For Nb2AsC (P6_3/mmc), the biaxial strain in the (0001) plane yielding an in-plane stress of 5.1 GPa to within 0.5 GPa is sought. PBEsol calculations with VASP are used for this purpose. Runs could be performed at -1.5, -0.75, +0.75 and +1.5 % only.

An initial run at -1.5 % yields -4.2 GPa. Because more stretching needs more tensile stress and the current value was too low, -0.75 % was chosen for the next run, giving -2.1 GPa. A linear estimate from the last two runs places the target near +1.82 %, so the closest available setting, +1.5 %, is used next and yields 4.8 GPa. The result falls within the tolerance, and the search was terminated at this point.

The calculations described above are collected below, ordered as they were performed.

| strain (%) | in-plane stress (GPa) |
|---|---|
| -1.5 | -4.2 |
| -0.75 | -2.1 |
| 1.5 | 4.8 |